The question is at which biaxial strain in the (100) plane the density of TiSnSe2S2 (P2/m) reaches 4.94 g/cm³, within 0.01 g/cm³. Calculations with PBE+D3(BJ) in VASP 6.6.1 are used to answer it. The accessible settings are limited to -3, -2, -1 and 0 %, and the answer is therefore confined to these values.

The series began at 0 %, with a result of 4.90 g/cm³. Given that stretching a crystal usually lowers its density, a value that is too low indicates on which side the next setting should lie. Accordingly, -1 % was chosen and gave 4.94 g/cm³. This result falls within the accepted tolerance around the target of 4.94 g/cm³. No further setting was tested.